Question: which of 9 crystals that contain magnesium has a band gap of 1.6 eV, within 0.1 eV? The band gap is calculated for one candidate at a time with HSE06 in the unnamed plane-wave code.

Earlier calculations give the following mean nearest-neighbour distance for the candidates.

<table>
<tr><th>candidate</th><th>structure</th><th>mean nearest-neighbour distance (Å)</th></tr>
<tr><td>MgZn3Se4</td><td>Cc</td><td>2.4783</td></tr>
<tr><td>MgZn3Se4</td><td>Pm</td><td>2.4784</td></tr>
<tr><td>Mg2Zn2HgSe5</td><td>I-4m2</td><td>2.5292</td></tr>
<tr><td>MgCd2HgSe4</td><td>I-42m</td><td>2.6122</td></tr>
<tr><td>Lu3MgO</td><td>Pm-3m</td><td>2.5568</td></tr>
<tr><td>Mg2ZrTi3O10</td><td>Cm</td><td>1.9085</td></tr>
<tr><td>Mg2TeS</td><td>Cm</td><td>2.5482</td></tr>
<tr><td>MgHgTe2</td><td>I-42d</td><td>2.8087</td></tr>
<tr><td>Mg3BeTe4</td><td>P-43m</td><td>2.6029</td></tr>
</table>

Earlier results for crystals that contain magnesium show that a larger mean nearest-neighbour distance mostly goes with a smaller band gap. This guides the choice of the next candidate.

The first candidate, MgZn3Se4 (Cc), gives 2.6 eV. A larger mean nearest-neighbour distance should lower the result. Candidate MgCd2HgSe4 (2.6122 Å) gives 1.6 eV. The target was 1.6 eV, and this crystal meets it. Search stopped after two runs.